### Looking for the right surface energy among films with (100) faces that contain lead

Which of these 11 films with (100) faces that contain lead has a surface energy of 0.401 J/m², within 0.030 J/m²? We find out by calculating surface energy for one candidate after another with SevenNet-l3i5 in SevenNet 0.13.0. Earlier calculations give us the mean nearest-neighbour distance for each candidate, listed here:

```
candidate       crystal structure    film  mean nearest-neighbour distance (Å)
CaPbO2(100)                  Pmma   4.9 Å                               2.2346
ZnPbPF(100)                P4/nmm   4.0 Å                               2.3234
Ge2SnPb(100)               Pmn2_1   6.6 Å                               2.7036
TiSnPb2O6(100)               I4/m  11.4 Å                               2.0573
Pb3TeSe2(100)                Immm  12.8 Å                               2.9514
Pb7Se2S5(100)                C2/m   8.2 Å                               2.7602
Pb3O4(100)                   Pbam  13.6 Å                               2.2536
CdPtPb(100)                P4/nmm  11.8 Å                               2.8037
Pb5Se4S(100)                 Immm   4.4 Å                               2.8099
Ba2SnPbO6(100)               I4/m  11.8 Å                               2.2037
K2PbPCl(100)                 Cmmm   9.8 Å                               3.0384
```

Looking at earlier results for films with (100) faces that contain lead, we see that a larger mean nearest-neighbour distance usually comes with a lower surface energy. That tells us where to look. We begin with K2PbPCl(100) and get a surface energy of 0.126 J/m². Too low. Next is Ge2SnPb(100), whose mean nearest-neighbour distance is smaller at 2.7036 Å, and it gives 0.384 J/m². This one meets the target of 0.401 J/m² within the tolerance, which makes it the crystal we were after.